### Tuning the shear modulus of MgS (rock salt) by share of S replaced by Se

For MgS (rock salt), which share of S replaced by Se gives a shear modulus of 42.6 GPa, within 0.6 GPa? Each run is a PET-OMAD-S calculation in UPET 0.3.1. The set of possible settings is fixed. It consists of 0, 50, 75 and 100 %.

A first calculation at 75 % yields 44.2 GPa.

The result exceeds the target. To find the direction, a second run is made at 100 %. Result: 42.3 GPa.

The target was 42.6 GPa. This result is within the tolerance, so the search ends.